Identifying which of the crystals that contain scandium meets a set bulk modulus

This search looked for a crystal among 16 crystals that contain scandium whose bulk modulus was 137 GPa to within 5 GPa. Each candidate was calculated separately with SevenNet-l3i5 in SevenNet. Earlier calculations had already given volume per atom for every candidate. These values are listed below.

```
candidate          structure  volume per atom (Å³)
La3ScO                 Pm-3m                 26.43
ScAlGa2N4              P-42m                 12.21
ScGaInN3                P3m1                 11.60
LaScAlBiO6                R3                 13.55
Y2ScInN4                R-3m                 13.51
Y3Sc2InN6                 Cm                 13.52
ScAlGa2In2N6              Cm                 13.35
ScFe2RuO6                 R3                 11.31
La2ScAlO6             P4/mmm                 12.30
ScPtSb          half-Heusler                 21.78
Sc2AlInN4               P2/m                 11.26
La2ScAlO6                R-3                 12.34
ScTaO4                P2_1/c                 12.19
CaScAl4                 Pmma                 19.76
La2ScAlO6                 Cm                 15.51
Sc4AlGa3In2N10            Cm                 11.05
```

The choice was guided by earlier results for crystals that contain scandium: in most of them, a larger volume per atom came with a lower bulk modulus.

Starting with ScAlGa2In2N6, the result was 148 GPa. Since the last result exceeded the target, LaScAlBiO6 was tried next, as its volume per atom of 13.55 Å³ was larger. It gave 137 GPa. This crystal was accepted as the one sought, which ended the search.